Selecting among crystals that contain magnesium by their band gaps

Using GPAW at the PBE level, I search 12 crystals that contain magnesium for a band gap of 1.174 eV, with a tolerance of 0.100 eV, calculating one candidate at a time. The structures used here had been relaxed beforehand with PBEsol, a different method. Each candidate's mean atomic mass is known in advance, as listed in the following table.

```
candidate   structure  mean atomic mass (u)
MgRuP2            R3m                    47
MgFeTe2         P-4m2                    84
MgZn4O5           I-4                    37
NaMgF3           Pnma                    21
CaMgS2          Fd-3m                    32
MgHgS2          P-4m2                    72
MgZn2Cd2O5         Cm                    46
MgZn4CdO6          P3                    41
MgSeO             R3m                    40
Mg4Te3Se         P3m1                    70
Mg2ZrTiO6        I4/m                    28
MgGeAs2        Pna2_1                    62
```

Since earlier results for crystals that contain magnesium mostly pair a higher mean atomic mass with a smaller band gap, I use the mean atomic mass to pick which candidate to try.

A first calculation for MgZn4CdO6 yields 0.926 eV.

The value lies below the target, so I select MgSeO, with a lower mean atomic mass of 40 u. I find 0.000 eV.

Contrary to the rule of thumb, MgSeO lies further from the target, which shows that the mean atomic mass alone does not decide the outcome. With the result below the target, I move to Mg2ZrTiO6, whose mean atomic mass of 28 u is lower. The calculation gives 2.553 eV.

The last two results, joined by a straight line, place the target at a mean atomic mass of roughly 34 u. I take CaMgS2, whose mean atomic mass of 32 u is closest, and obtain 2.675 eV.

CaMgS2 does not follow the rule of thumb, indicating that factors other than the mean atomic mass also count. With the result above the target, I move to MgZn4O5, whose mean atomic mass of 37 u is higher. The calculation gives 1.212 eV.

I therefore take this crystal as the one I was looking for, since its result meets the target within the tolerance. In total I made five runs.